Sought here is the shear strain between [0001] and [11-20] at which BiFeO3 (R3c) attains a mean nearest-neighbour distance of 2.011 Å, within 0.001 Å, as calculated with r2SCAN in the unnamed code. For this search, the permitted settings are 0, +1.8, +3.6 and +5.4 % and no others.

With the first setting, +5.4 %, the value is 1.997 Å. A value that is too low, from a first run at an extreme setting, leaves settings on one side only. Next in line was +1.8 %, which gave 2.007 Å.

The last two runs, joined by a straight line, point to about +0.4 %. Taking the nearest setting, 0 %, gives 2.011 Å. This lies within the tolerance, and the search ends here.